## Search over share of Cl replaced by Br for a wanted volume per atom of Cs2SnCl6 (Fm-3m)

Here the share of Cl replaced by Br is varied until the calculated volume per atom of Cs2SnCl6 (Fm-3m) lies within 0.2 Å³ of 30.7 Å³. All runs use PBEsol in VASP. Runs are possible only at the following settings: 0, 16.7, 50, 83.3 and 100 %.

The search begins at 50 %, where the calculation gives 33.1 Å³. The value lies above the target. Since one run alone does not reveal the direction, a second run is made at 83.3 %, which gives 34.5 Å³. Since the last change moved the value away from the target, the setting is taken to the other side, to 0 %. The result there is 30.8 Å³. Since the result falls inside the tolerance, the search is complete after three runs.